For SiP2O7 (P6_3/m), we search for the biaxial strain in the (0001) plane that brings the band gap to 5.81 eV, within 0.02 eV. Each run uses PBE+D3(BJ) in GPAW. PBEsol provides the relaxed crystal structures that these calculations start from. Only the settings -1.5, 0, +1.5 and +3 % are available for a run, and the search stays within them.

The first run, at 0 %, gives 6.10 eV.

The value is too high, but one run cannot tell us the direction. So we try -1.5 % and obtain 6.21 eV.

From a straight line through the last two points, the target lies at about +4.0 %. The nearest setting, +3 %, gives 5.81 eV.

This meets the target of 5.81 eV within the tolerance, after three runs in total.